Search over biaxial strain in the (001) plane for a target Fermi velocity in TaSF2 (P4/mmm)

Below, the biaxial strain in the (001) plane is varied for TaSF2 (P4/mmm) until its Fermi velocity lies within 0.030 ×10⁵ m/s of 5.160 ×10⁵ m/s. The calculations were done in SIESTA with PBEsol. Keep in mind that runs exist for -1, 0, +1 and +2 % only.

We start at 0 %, which gives 5.316 ×10⁵ m/s. This value is too high. With only one run we cannot tell in which direction to move, so we try +2 % next and get 4.968 ×10⁵ m/s. The last two runs, joined by a straight line, point to about +0.9 %. The nearest available setting is +1 %. It gives 5.140 ×10⁵ m/s. The result lies within the tolerance, and no further runs are needed.